The target is a lattice parameter a of 6.311 Å for SnSiO4 (Cmmm), within 0.003 Å. The setting to vary is pressure. Each run uses MACE-MPA-0+D3(BJ) in MACE 0.3.16. The settings at which a calculation may be performed are restricted to 0, 2, 4 and 8 GPa.

The first result is 6.328 Å. It comes from the run at 0 GPa. So far the result was too high. It is known that pressure usually shortens the lattice parameters. That pointed to 4 GPa as the next setting. The run gave 6.297 Å. The last two runs give a straight line. That line hits the target at roughly 2.2 GPa. So the next run is at 2 GPa. It yields 6.312 Å. The target is 6.311 Å, and this is within the tolerance. We stop here.